To determine the biaxial strain in the (001) plane that gives ZrTiSn2O6 (Amm2) a density of 5.48 g/cm³ (within 0.01 g/cm³), I performed calculations with SevenNet-0 in SevenNet 0.13.0. The available data are limited to the settings -1.5, -0.75, 0, +0.75 and +1.5 %.

The run at 0 %, with which I began, gives 5.44 g/cm³.

The value so far is too low. Since stretching a crystal usually lowers its density, I move to -1.5 %, which gives 5.52 g/cm³.

A linear estimate from the last two results places the target near -0.75 %. I therefore ran at -0.75 %, the closest setting available, which gives 5.48 g/cm³.

This lies within the tolerance of the target, so I end the search here, after three runs.